Target surface energy across films with (010) faces that contain tin

This search looks for a surface energy of 0.43 J/m², within 0.05 J/m², among 13 films with (010) faces that contain tin, calculating one candidate at a time with PET-MAD-S 1.6 in UPET. The mean nearest-neighbour distance of every candidate is known from earlier calculations:

| candidate | crystal structure | film | mean nearest-neighbour distance (Å) |
|---|---|---|---|
| IrSnSe(010) | P2_1/c | 9.5 Å | 2.482 |
| Ca2SnO4(010) | Pbam | 4.8 Å | 2.100 |
| AuPdSn8(010) | C222 | 11.6 Å | 2.784 |
| Ru2SnSeS2(010) | Pc | 12.0 Å | 2.352 |
| SnSiO4(010) | Cmmm | 13.0 Å | 1.845 |
| CuAuSn8(010) | C222 | 5.9 Å | 2.721 |
| Ge2SnTe2Se(010) | P3m1 | 4.2 Å | 2.725 |
| GeSnO4(010) | P2_1/c | 7.0 Å | 1.878 |
| Si2Ge2SnC(010) | Cm | 7.4 Å | 2.090 |
| PdSnS(010) | Pca2_1 | 6.1 Å | 2.438 |
| Cd2SnO4(010) | Pbam | 10.0 Å | 2.101 |
| Sn2Te5(010) | C2/m | 4.3 Å | 2.769 |
| Si3GeSnC3(010) | Cm | 6.9 Å | 1.915 |

Within films with (010) faces that contain tin, earlier results indicate that the surface energy is mostly lower where the mean nearest-neighbour distance is larger. This guides which candidate comes next.

1. The first candidate is IrSnSe(010), with a surface energy of 1.07 J/m².
2. A larger mean nearest-neighbour distance should lower the result, so AuPdSn8(010) (2.784 Å) follows and gives 0.41 J/m².

This crystal is the one sought, and the search ends.